Which pressure gives Cu7Ag (P-6m2) a change in volume per atom of −2.4 %, to within 0.3 %? Calculations with EAM in LAMMPS are used to find out. Consider only 3, 6, 9 and 12 GPa, since runs at any other setting are not possible here.

We begin at 6 GPa and obtain −4.2 %. This is too low. One run does not show which direction raises the value, so a second run is made at 12 GPa. It gives −7.6 %. Drawing a straight line through the last two results puts the target near 2.8 GPa. The closest setting available is 3 GPa. It gives −2.3 %. The value is accepted. In total, three runs were made.